Looking among 15 films that contain tungsten for a surface energy of 2.42 J/m² within 0.09 J/m². Surface energy is calculated for one candidate at a time, with PBEsol in VASP. The mean nearest-neighbour distance of each candidate is known from earlier calculations.

| candidate | crystal structure | film | mean nearest-neighbour distance (Å) |
|---|---|---|---|
| Ti2TaWN2(110) | P4mm | 8.6 Å | 2.0554 |
| NiPtW(010) | Imm2 | 7.5 Å | 2.5690 |
| TaWN2(11-20) | P-6m2 | 8.7 Å | 2.1118 |
| VW2(001) | Fmmm | 19.5 Å | 2.6008 |
| TaNbW2O8(010) | Cmm2 | 3.5 Å | 1.9472 |
| WMo3(0001) | R-3m | 5.4 Å | 2.5207 |
| WMoO4(010) | Cmmm | 10.5 Å | 1.9434 |
| WMo(001) | Pmmm | 4.4 Å | 2.5662 |
| WMo4(010) | Fmmm | 8.9 Å | 2.6497 |
| IrWO4(001) | P2_1/c | 5.2 Å | 1.8831 |
| VWSi4(110) | C2/m | 11.7 Å | 2.5186 |
| Ta2WSi6(001) | C222 | 19.6 Å | 2.5465 |
| HfWO4(101) | P4/mmm | 11.4 Å | 2.0713 |
| NbW2Mo2(010) | Fmmm | 4.5 Å | 2.5593 |
| TiW(100) | Cmmm | 9.4 Å | 2.6451 |

Earlier results for films that contain tungsten show that those with a larger mean nearest-neighbour distance mostly have a higher surface energy. This guides the choice.

First candidate: NiPtW(010), surface energy 3.32 J/m². The result is too high, so TaWN2(11-20) follows, its mean nearest-neighbour distance smaller at 2.1118 Å. Result 2.42 J/m². This is the crystal sought, found after two runs.